## Selection among germanium-doped crystals that contain oxygen by substitution energy

Among 12 germanium-doped crystals that contain oxygen, one with a substitution energy of 3.66 eV to within 0.20 eV is sought. Candidates are calculated one after another, using r2SCAN in VASP. Values of change in volume per atom for the candidates, as obtained in earlier calculations, are collected below.

| candidate | crystal structure | defect | change in volume (%) |
|---|---|---|---|
| ZnAg2SiO4 | Pc | Ge-doped, cell of 32 atoms | 1.438 |
| ScGa2InO6 | R3 | Ge-doped, cell of 40 atoms | -0.236 |
| ScAl2GaO6 | R3 | Ge-doped, cell of 40 atoms | 2.084 |
| TiO2 | Fd-3m | Ge-doped, cell of 24 atoms | -1.791 |
| GaInCu2O4 | P-3m1 | Ge-doped, cell of 32 atoms | 1.171 |
| ZnO | zinc blende | Ge-doped, cell of 32 atoms | 1.610 |
| InSnO4 | I-4m2 | Ge-doped, cell of 30 atoms | -2.466 |
| Ba3SnO | Pm-3m | Ge-doped, cell of 35 atoms | -0.730 |
| Li2SiO3 | Cmc2_1 | Ge-doped, cell of 36 atoms | 1.409 |
| SrSnO3 | Imma | Ge-doped, cell of 30 atoms | -2.741 |
| ScAlO3 | R32 | Ge-doped, cell of 40 atoms | 1.644 |
| AgSbO3 | Fd-3m | Ge-doped, cell of 40 atoms | -2.009 |

Earlier results show that for germanium-doped crystals that contain oxygen the substitution energy is mostly higher when the change in volume per atom is larger. The choice of candidates follows this trend.

1. The search begins with Ge-doped ScAl2GaO6, which gives 6.21 eV.
2. This is above the target, so a crystal with a smaller change in volume per atom is taken next: Ge-doped Ba3SnO, with a change in volume per atom of -0.730 %. It gives 0.75 eV.
3. The last two results, taken on a straight line, reach the target at a change in volume per atom of approximately 0.770 %. The candidate closest to this value is Ge-doped GaInCu2O4 (1.171 %), for which the result is 2.24 eV.
4. With the value too low, the next choice is Ge-doped ScAlO3, whose change in volume per atom of 1.644 % is larger. The calculation gives 5.90 eV.
5. Joining the two latest results by a straight line gives a change in volume per atom of roughly 1.355 % for the target. Among those left, Ge-doped Li2SiO3, with 1.409 %, lies nearest. Its result is 3.73 eV.

This meets the target within the tolerance, and the crystal sought is thus identified.